Let us find the pressure at which Al6CuIr (P-6m2) reaches a mean nearest-neighbour distance of 2.4717 Å, to within 0.0020 Å. We try settings one at a time, calculating each with MACE at the MACE-MPA-0 level. Only the settings 0, 2.5, 5 and 7.5 GPa are open to us, so we work with these.

As a starting point we take 0 GPa, which gives 2.5058 Å. The value so far is too high. Since pressure usually brings the atoms closer together, the next setting should be 2.5 GPa. It gives 2.4885 Å. From the last two results, a straight line suggests about 4.9 GPa. So we try 5 GPa, the nearest available setting. The result is 2.4728 Å. That is within the tolerance of the target, so no further runs are needed.